The task is to pick, from 12 crystals that contain yttrium, a crystal whose density of states near the Fermi level is 0.32 states/eV per atom, within 0.01 states/eV per atom. The density of states near the Fermi level is computed with PBE in SIESTA 5.4.2, one candidate after another. All structures used here come from an earlier relaxation with PBEsol. For each candidate, the known mean atomic mass is given in the following table.

```
candidate  structure  mean atomic mass (u)
YRh2Ge2       I4/mmm                    88
YRu2Si2       I4/mmm                    69
LuYInNi2        Amm2                    99
YCu             Pnma                    76
YNi2P2        I4/mmm                    54
La2YTiO6        P3m1                    51
YVO3        P6_3/mmc                    38
Y2MnFeO6       P-6m2                    38
YNi2B2C       I4/mmm                    40
Y2Al2SiGe       Amm2                    55
LaYTi2O6       I-42m                    42
YRh        CsCl type                    96
```

For crystals that contain yttrium, earlier results show that those with a higher mean atomic mass mostly have a higher density of states near the Fermi level. That helps decide which candidate to try next. For the first calculation I took LaYTi2O6. The result is 0.53 states/eV per atom. The value is above the target. A crystal with a lower mean atomic mass is needed, so I took YVO3 (mean atomic mass of 38 u), and it gives 0.33 states/eV per atom. So this is the one, and the search ends after two runs.